The question was at which biaxial strain in the (100) plane the mean nearest-neighbour distance of Al2CuRu (P4/mmm) reached 2.5556 Å, within 0.0008 Å. We answered it with PBEsol calculations in SIESTA. Runs were possible only at -3, -2, -1 and 0 %.

The first run was at −1 %. It gave 2.5607 Å. The current value was too high. The next step followed from the fact that stretching a crystal usually moves its atoms apart. We chose −2 %. It gave 2.5551 Å. The target was 2.5556 Å, and this result fell within the tolerance. The search ended. By interpolation, exactly 2.5556 Å corresponded to about −1.91 %.